### Searching crystals that contain tungsten for a target volume per atom

We screened 10 crystals that contain tungsten for a volume per atom of 12.30 Å³, within 0.20 Å³, by calculating one candidate at a time with r2SCAN in VASP.

The previously known mean atomic mass of the candidates is tabulated below.

```
candidate          structure  mean atomic mass (u)
TaWN2                 P4/mmm                 98.20
Ta2PtW                P4/mmm                185.20
NbWAsC                  Pmma                 90.92
BaWO3       cubic perovskite                 73.83
WSiC2                     Pm                 58.99
HfW3N4                  C2/m                 98.25
Mg3WO6                P2_1/c                 35.27
Ti2WSiO8                  Pm                 36.30
Ti3Al2W3C4             P-3m1                 66.43
TaW7                   P-4m2                183.48
```

Among crystals that contain tungsten, a higher mean atomic mass had mostly gone with a larger volume per atom in earlier results, and this was used to select the next candidate.

The calculation for Ta2PtW, the first candidate, yielded 16.69 Å³. As the result was too high, NbWAsC followed, with a lower mean atomic mass of 90.92 u. It gave 14.30 Å³. Since the value exceeded the target, the next candidate was chosen with a lower mean atomic mass. The calculation for WSiC2 (58.99 u) yielded 11.66 Å³. The last two results, joined by a straight line, pointed to a mean atomic mass of about 66.73 u. Among those left, Ti3Al2W3C4 was closest at 66.43 u, and it gave 12.29 Å³. The result met the target of 12.30 Å³ within the tolerance, and this crystal was taken as the one sought.